We look for the crystal among 12 crystals of space group P-31m that contain oxygen whose formation energy is -2.61 eV/atom, within 0.04 eV/atom, and calculate the formation energy of one candidate at a time with PBE+U in VASP.

The following table gives the known mean atomic mass of all candidates.

```
candidate,mean atomic mass (u)
Cs2Ni2Ge2O7,49.27
K2Mn2Ge2O7,34.26
Rb2Cr2Ni2O7,38.79
LiCr2IO6,33.38
Rb2V2In2O7,47.27
Mn2Cu5O6,40.28
V2Ag5O6,56.71
K2Ni2Ge2O7,34.83
Mn2Au5O6,91.59
K2Mn2Si2O7,27.40
Rb2Co2Si2O7,35.15
Rb2Ni2Si2O7,35.11
```

Earlier results indicate that, within crystals of space group P-31m that contain oxygen, the formation energy is mostly higher where the mean atomic mass is higher. This trend guides the selection.

The first candidate is LiCr2IO6, and its formation energy is -1.64 eV/atom. The value lies above the target, and K2Mn2Si2O7, with a lower mean atomic mass of 27.40 u, comes next. The calculation yields -2.62 eV/atom. The search therefore ends with this crystal, after two runs.